The aim is to find, among 12 films that contain arsenic, one whose ionisation energy equals 5.6 eV within 0.1 eV. Candidates are calculated one at a time with PBE, using Quantum ESPRESSO.

Values of band gap for all candidates, known from earlier calculations, are collected in the table below.

```
candidate         crystal structure                    film  band gap (eV)
AlGa2As2P(11-20)               P3m1                  10.0 Å          0.897
Al2Ga3As5(11-20)                R3m                   6.1 Å          0.328
BiAsO4(001)                  I4_1/a                   8.9 Å          2.547
Al2GaAsN2(100)                 P2_1                   5.2 Å          1.528
AlIn2As2P(010)                   Cm                   8.4 Å          1.262
Cd2AsCl(11-20)                 P3m1                   6.8 Å          1.035
In5As2P2N(11-20)                R3m                   8.3 Å          0.720
In5AsP4(11-20)                  R3m                   6.4 Å          0.699
Ga2InAsP2(100)                    –  8 Å, As at the surface          1.258
AlIn2AsP2(11-20)               P3m1                   4.2 Å          1.896
ZnAs(001)                      Pbca                   3.8 Å          1.043
GaIn2As2N(100)                 Imm2                   7.8 Å          0.719
```

For films that contain arsenic, earlier results indicate that the ionisation energy is mostly higher where the band gap is larger. This trend guides the search. The calculation begins with Cd2AsCl(11-20) and yields 5.3 eV. The value is too low. We therefore turn to AlIn2As2P(010), whose band gap is larger at 1.262 eV, and obtain 5.2 eV. The result for AlIn2As2P(010) does not follow the expected trend and moves away from the target. The band gap is therefore not the sole influence, and further candidates are calculated. Since the result falls short of the target, the next candidate has a larger band gap. This is Al2GaAsN2(100) (1.528 eV), which gives 5.6 eV. It is the crystal that was looked for, and the search ends here.